The aim of this search is to identify, among 12 crystals that contain tantalum, one whose volume per atom equals 11.1 Å³ to within 0.3 Å³. Each candidate was calculated individually with UPET 0.3.1 at the PET-OMat-S level. The following table gives the known mean atomic mass for every candidate.

| candidate | mean atomic mass (u) |
|---|---|
| HfTa4NbC4 (C2/m) | 104.3 |
| Ta6ZnBeGa2 (Amm2) | 130.0 |
| TaNbVN3 (P3m1) | 61.1 |
| TaMnP (P4/nmm) | 89.0 |
| Ti2TaAlC2 (P6_3/mmc) | 54.6 |
| TaSi4C5 (P3m1) | 35.3 |
| TaVO4 (P2_1/c) | 49.3 |
| TaC (WC type) | 96.5 |
| Ta2Nb2SbAs4P3 (Cm) | 88.5 |
| Zr2TaNbO8 (P-4m2) | 48.7 |
| Ta3VS10 (P4mm) | 65.3 |
| Ta2Al5Rh (P4/mmm) | 75.0 |

Earlier results for crystals that contain tantalum show that those with a higher mean atomic mass mostly have a larger volume per atom, and this trend was used to guide the choice of candidates.

The first calculation, for Ta3VS10, yields a volume per atom of 33.4 Å³. This is too high, so a crystal with a lower mean atomic mass was chosen next: TaSi4C5, with a mean atomic mass of 35.3 u. It gives 11.2 Å³. At 11.2 Å³, TaSi4C5 fulfils the target of 11.1 Å³, and the search ends after two runs.